Screening crystals that contain gallium for a target band gap

One of 15 crystals that contain gallium is wanted with a band gap of 2.75 eV, within 0.10 eV. Candidates are calculated one at a time with HSE06, using VASP. Before these calculations, the crystal structures had been relaxed with a different method, PBEsol. Each candidate comes with a known mean atomic mass, collected in the table below.

| candidate | mean atomic mass (u) |
|---|---|
| Ga3InSbAs2P (Pmm2) | 78.32 |
| Li2AlGaSe4 (Pc) | 53.31 |
| GaInAsN (P3m1) | 68.37 |
| GaTe (rock salt) | 98.66 |
| GaCuTeS (R3m) | 73.23 |
| Ga12Mo (Im-3) | 71.74 |
| Ga3In3As5P (Cm) | 79.93 |
| GaBiO3 (P6_3/mmc) | 65.34 |
| Ga3BSb2N2 (Pm) | 61.44 |
| AlGaBi2O6 (R3) | 61.07 |
| ScGaN2 (Pmmn) | 35.67 |
| Rb4VGaF12 (P-3m1) | 38.36 |
| YAl2GaN4 (Cm) | 33.58 |
| Al2GaInSbAs3 (P2_1) | 73.13 |
| Al3Ga3SbAs5 (P3m1) | 65.54 |

Among crystals that contain gallium, the mean atomic mass and the band gap tend to move in opposite directions in earlier results, so a higher mean atomic mass points to a smaller band gap. This helps decide where to look.

The search starts with Ga3InSbAs2P, which gives 1.05 eV. Being too low, the result points towards a lower mean atomic mass, so Ga3BSb2N2 is tried next. Its mean atomic mass is 61.44 u, and it yields 0.00 eV. With Ga3BSb2N2, the value went the wrong way, which shows that the mean atomic mass is not the only thing that matters. Even so, the search carries on. Being too low, the result points towards a lower mean atomic mass, so YAl2GaN4 is tried next. Its mean atomic mass is 33.58 u, and it yields 3.39 eV. A linear estimate places the target at a mean atomic mass of around 38.84 u, so the next candidate is Rb4VGaF12, whose mean atomic mass is 38.36 u. It gives 2.79 eV. The result sits close enough to the target to settle the matter, and the search ends with this crystal after four runs.